# Screening of films that contain cadmium for a specified surface energy

Using r2SCAN in VASP, we calculated the surface energy for one candidate at a time in order to find which of 12 films that contain cadmium reaches 0.739 J/m² within 0.020 J/m². The mean nearest-neighbour distance of each candidate, as obtained in earlier calculations, appears in the table below.

| candidate | crystal structure | film | mean nearest-neighbour distance (Å) |
|---|---|---|---|
| ZnCdHgTe3(11-20) | P3m1 | 9.0 Å | 2.701 |
| Cd2TeS(11-20) | R3m | 4.4 Å | 2.549 |
| Cd5Te4S(11-20) | R3m | 6.8 Å | 2.705 |
| Cd4HgO5(001) | I4/m | 7.1 Å | 2.342 |
| Zn2CdO3(110) | Cmc2_1 | 10.1 Å | 1.972 |
| ZnCd2SeS2(100) | I-4m2 | 4.1 Å | 2.384 |
| CdTe(11-20) | wurtzite | 11.5 Å | 2.798 |
| Cd2P3I(001) | C2/c | 14.7 Å | 2.475 |
| CaCd2P2(11-20) | P-3m1 | 8.6 Å | 2.659 |
| Cd2TeSe(100) | P4/nmm | 4.2 Å | 2.687 |
| Cd4TeSeS2(010) | Cm | 6.4 Å | 2.556 |
| Cd5Se2S3(100) | I-4m2 | 6.3 Å | 2.531 |

For films that contain cadmium, previous calculations indicate that those with a larger mean nearest-neighbour distance mostly have a lower surface energy, and the next candidate was chosen on this basis.

Zn2CdO3(110) was calculated first, with a surface energy of 1.071 J/m². To lower the value, a candidate with a larger mean nearest-neighbour distance was selected. Cd4HgO5(001), with 2.342 Å, gave 0.728 J/m². This crystal thus satisfies the target of 0.739 J/m² and concludes the search.